## Searching crystals of space group P-62m for a wanted bulk modulus

Calculations with PET-MAD-S 1.6 in UPET, one candidate at a time, should find which of 9 crystals of space group P-62m has a bulk modulus of 53 GPa within 5 GPa. The following table collects the mean nearest-neighbour distance of the candidates, as earlier calculations give it.

```
candidate  mean nearest-neighbour distance (Å)
Y3GeF5                                    2.32
CaMgCuS3                                  2.38
NaSrSb                                    3.25
Hf5SnC6                                   2.21
Na2V3TeS6                                 2.45
YMgAg                                     2.93
Ta5NbN6                                   2.08
Sc6VTe2                                   2.86
Ti3In3Ir2                                 2.76
```

Among crystals of space group P-62m, a larger mean nearest-neighbour distance mostly goes with a lower bulk modulus, as earlier results show. The search uses this to choose its candidates. Starting with Ti3In3Ir2, we find a bulk modulus of 139 GPa. Since the value is too high, we choose NaSrSb, with a larger mean nearest-neighbour distance of 3.25 Å. The calculation gives 30 GPa. This is too low, so the next candidate has a smaller mean nearest-neighbour distance: YMgAg, with 2.93 Å. It gives 50 GPa. The crystal thus fulfils the condition, and the search ends after three runs.